At what biaxial strain in the (0001) plane does Ti3NiS6 (R-3) attain a density of 4.01 g/cm³, to within 0.01 g/cm³? Calculations with PBEsol in VASP 6.6.1 are used to answer this. Calculations are available only at the following settings: -0.8, 0, +0.8 and +1.6 %.

The initial setting is 0 %. This gives 4.10 g/cm³. The result up to this point is too high. Given that stretching a crystal usually lowers its density, the setting +1.6 % is examined next. It gives 4.00 g/cm³. With this result inside the tolerance, the search is complete after two runs.